For ZrN (rock salt), the pressure is sought at which a Poisson's ratio of 0.2548 is obtained, with a tolerance of 0.0006. All runs were carried out with PBEsol in Quantum ESPRESSO. The settings accessible to the calculations are restricted to 0, 2.5, 5 and 10 GPa.

The first calculation, at 2.5 GPa, gives 0.2581. With the value too high and the direction of change not yet known, a second setting, 10 GPa, is tried. This gives 0.2674. The straight line through the two latest values crosses the target at roughly -0.2 GPa. Accordingly, 0 GPa is chosen as the nearest available setting, and 0.2548 is obtained. The result therefore agrees with the target of 0.2548 within the tolerance, so no further runs were made. In total, three runs were required.